This section finds the pressure that gives Sn (diamond) a volume per atom of 33.74 Å³, within 0.20 Å³. All runs used AM05 as implemented in VASP. Only 0, 2, 4 and 6 GPa are available as settings for the runs.

The run at 0 GPa gives 35.26 Å³. The current result is too high. Because pressure lowers the volume per atom, the search moved to 4 GPa, which gave 32.46 Å³.

From a straight line through the last two results, the target lies at about 2.2 GPa. At 2 GPa, the closest setting, the value is 33.69 Å³. This meets the target within the tolerance. The search required three runs.